To find an ionisation energy of 4.4 eV, within 0.1 eV, among 8 films with (0001) faces that contain germanium, we calculate the ionisation energy of single candidates in turn, with r2SCAN in VASP. Earlier calculations give the following values of band gap for the candidates.

<table>
<tr><th>candidate</th><th>crystal structure</th><th>film</th><th>band gap (eV)</th></tr>
<tr><td>Si2Ge2Br(0001)</td><td>–</td><td>13 Å, H-capped, Br at the surface</td><td>0.67</td></tr>
<tr><td>SiGe(0001)</td><td>P-6m2</td><td>6.4 Å, H-capped</td><td>1.29</td></tr>
<tr><td>Ge3N4(0001)</td><td>P6_3/m</td><td>7.7 Å</td><td>1.15</td></tr>
<tr><td>Si2Ge2F(0001)</td><td>–</td><td>13 Å, H-capped, F at the surface</td><td>0.75</td></tr>
<tr><td>GeO2(0001)</td><td>P3_221</td><td>9.5 Å</td><td>4.21</td></tr>
<tr><td>Ge(0001)</td><td>P6_3/mmc</td><td>9.9 Å, H-capped</td><td>0.52</td></tr>
<tr><td>Si2Ge2Cl(0001)</td><td>–</td><td>13 Å, H-capped, Cl at the surface</td><td>0.73</td></tr>
<tr><td>Si2Ge2H(0001)</td><td>–</td><td>13 Å, H-capped, H at the surface</td><td>0.93</td></tr>
</table>

To choose the next candidate, we use a trend seen in earlier results for films with (0001) faces that contain germanium: where the band gap is larger, the ionisation energy is mostly higher as well. We begin with GeO2(0001), for which the calculation gives 8.6 eV. Too high, then, and so the next candidate should have a smaller band gap. We take Si2Ge2F(0001) (0.75 eV) and find 7.5 eV. The result is above the target. We therefore try Ge(0001), with a smaller band gap of 0.52 eV, and obtain 4.4 eV. This is the crystal we were looking for, and the search ends here after three runs.